**Finding a crystal with a chosen volume per atom among crystals of space group P4/mmm**

Among 10 crystals of space group P4/mmm, one with a volume per atom of 13.65 Å³ (tolerance 0.10 Å³) is sought. Each candidate is calculated separately, rSCAN in VASP 6.6.1.

The mean atomic mass is already known for every candidate:

| candidate | mean atomic mass (u) |
|---|---|
| TaCoRu2 | 111 |
| Ba2ScNbO6 | 51 |
| Sr2FeNiO6 | 39 |
| Sr2ScNbO6 | 41 |
| Fe2CoNi | 57 |
| Ba2ScTaO6 | 60 |
| Pb2SeS | 131 |
| VO2F | 25 |
| Sr2NbSnO6 | 48 |
| NiIr | 125 |

Among crystals of space group P4/mmm, a higher mean atomic mass has mostly gone with a larger volume per atom in earlier results. The search uses this to pick candidates.

1. Run 1, Sr2ScNbO6: 13.47 Å³.
2. Below target. Next is Sr2NbSnO6, with a higher mean atomic mass of 48 u: 13.49 Å³.
3. A straight line through the last two results puts the target at a mean atomic mass of about 104 u. Nearest remaining: TaCoRu2 (111 u), which gives 13.64 Å³.

This crystal matches the target within the tolerance, which ends the search after three runs.